Using PBE in VASP, we will calculate the volume per atom of 17 crystals of space group R3 one by one until we find one at 16.50 Å³, allowing a deviation of 0.30 Å³.

We already know the mean atomic mass of all candidates. It is listed below.

```
candidate,mean atomic mass (u)
LaRuBi2O6,75.39
Na2V3MnO8,27.27
Ti2CdGeO6,37.68
YGa2InO6,43.92
LuAlGa2S6,53.38
YAlO3,32.78
La2LuAlO6,57.58
Na2Ta2S3O3,55.21
TiFe3O6,31.14
Zn3Ga4Co7,63.40
SrHfFe2O6,47.38
AlB5N6,13.76
NaTaAgSbO6,52.96
SrCrFeAsO6,36.64
Al3GaPd4,72.04
FeRuBi2O6,67.09
La2TiBiO6,63.07
```

What do earlier results for crystals of space group R3 tell us? Mostly, a higher mean atomic mass goes together with a larger volume per atom, and we will let this guide the choice. First on the list is YAlO3, which gives a volume per atom of 12.33 Å³. That falls short, so the next candidate is Na2Ta2S3O3, with a higher mean atomic mass of 55.21 u. Its result is 16.75 Å³. Here we have found the crystal we wanted, after two runs.